At which biaxial strain in the (100) plane does the density of ZrHf2Te2Se4 (C2/m) come to 7.11 g/cm³, within 0.02 g/cm³? PBE+D3(BJ) calculations in VASP 6.6.1 were used to find out. Runs were possible only at 0, +1.2, +2.4 and +3.6 %.

The search started at 0 %, which gave 7.24 g/cm³. It was known that stretching a crystal usually lowers its density. As the current value was too high, the search moved to +2.4 %, which gave 6.98 g/cm³.

By linear estimate from the two latest runs, the target lay near +1.2 %. The next run used +1.2 % and gave 7.11 g/cm³. That value lay within the tolerance, and the search was closed.